### Screening of crystals of space group R3m for a target effective hole mass

The search covers 14 crystals of space group R3m, with the aim of finding an effective hole mass of 2.19 mₑ (tolerance 0.09 mₑ). Candidates were calculated one after another with r2SCAN in VASP. Atomic positions and cell parameters were taken from earlier relaxations with rev-vdW-DF2.

Values of the band gap from earlier calculations are collected below for all candidates.

```json
[
  {"candidate": "ScGeBiTe4", "band gap (eV)": 0.838},
  {"candidate": "InPO3", "band gap (eV)": 1.368},
  {"candidate": "SnBiSbTe4", "band gap (eV)": 0.419},
  {"candidate": "GeSb2Te3S", "band gap (eV)": 0.398},
  {"candidate": "CdSnS2", "band gap (eV)": 0.943},
  {"candidate": "ScInAsCl", "band gap (eV)": 1.520},
  {"candidate": "GeSnBi2Te5", "band gap (eV)": 0.348},
  {"candidate": "GaInAsCl", "band gap (eV)": 1.139},
  {"candidate": "AgPO3", "band gap (eV)": 1.683},
  {"candidate": "PbSnS2", "band gap (eV)": 0.998},
  {"candidate": "ZnSnS2", "band gap (eV)": 1.140},
  {"candidate": "AlInAsCl", "band gap (eV)": 1.390},
  {"candidate": "GeBi2Te4", "band gap (eV)": 0.394},
  {"candidate": "GeBi2Te3Se", "band gap (eV)": 0.425}
]
```

The choice of candidates relied on earlier results for crystals of space group R3m, in which the effective hole mass is mostly larger where the band gap is larger.

Starting with InPO3, the effective hole mass comes out as 1.01 mₑ. Too low. Moving to a larger band gap, the next candidate is AgPO3 (1.683 eV), which yields 2.99 mₑ. A straight line through the last two points reaches the target at a band gap of about 1.556 eV. Among the candidates not yet calculated, ScInAsCl (1.520 eV) is closest and yields 1.22 mₑ. The search ended without a match. From the results obtained and the selection rule, the target crystal is expected to have a band gap between 1.520 eV and 1.683 eV, but none of the untried candidates falls in this interval. The closest value was obtained for AgPO3, at 2.99 mₑ.